### Adjusting strain along [0001] under uniaxial stress to reach a set density for AlBiO3 (R3c)

For AlBiO3 (R3c), the strain along [0001] under uniaxial stress that gives a density of 8.67 g/cm³, within 0.02 g/cm³, is sought here with PBEsol in GPAW. The accessible settings are limited to -2.4, -1.2, 0, +1.2 and +2.4 %, and no intermediate values can be run.

A first run at +1.2 % yields 8.43 g/cm³. At this stage the value is too low. Given that stretching a crystal usually lowers its density, -1.2 % is the setting to try next, and it gives 8.58 g/cm³.

Using a straight line through the last two runs, the estimate is about -2.6 %. The nearest setting, -2.4 %, yields 8.66 g/cm³. The search is complete, since this value is within the tolerance.

Below, each run described above appears in the sequence in which it was performed.

```
strain (%)	density (g/cm³)
1.2	8.43
-1.2	8.58
-2.4	8.66
```